## Share of S replaced by Se and the Debye temperature of Na5InS4 (P2_1/m): locating a target value

Find the share of S replaced by Se for which the Debye temperature of Na5InS4 (P2_1/m) equals 214 K, within 2 K. The calculations use MACE-MPA-0 and run in MACE. The runs can be done at 37.5, 50, 87.5 and 100 %. No other settings are possible.

Start with 50 %. The calculation returns 202 K. The value falls short of the target. A second point is needed to see the trend. At 100 % we get 182 K. The last two runs define a straight line. On it, the target lies at roughly 20 %. The closest setting we can use is 37.5 %, which gives 215 K. This meets the target of 214 K within the tolerance. The search took three runs.